Target: a volume per atom of 13.77 Å³ ± 0.01 Å³ for Al3NiPtMo (Amm2). Parameter varied: strain along [100] under uniaxial stress. Method: PBEsol, VASP. The available settings are limited to -2.4, -1.2, 0, +1.2 and +2.4 %, and each run uses one of these.

The first run is made at 0 % and gives 13.72 Å³. The current result is too low. It is known that stretching a crystal usually gives it more volume, so the search moves to +1.2 %, where the value is 13.75 Å³. Estimate (straight line through the last two runs): about +2.0 %. Next run at +2.4 %, nearest available. Result: 13.80 Å³. At this point the search stops without success. The results for the adjacent settings +1.2 % and +2.4 % lie on either side of the target of 13.77 Å³, but neither is within the tolerance. Setting +1.2 % is the closer, with 13.75 Å³. Drawing a straight line between the two results gives about +1.7 % for the target.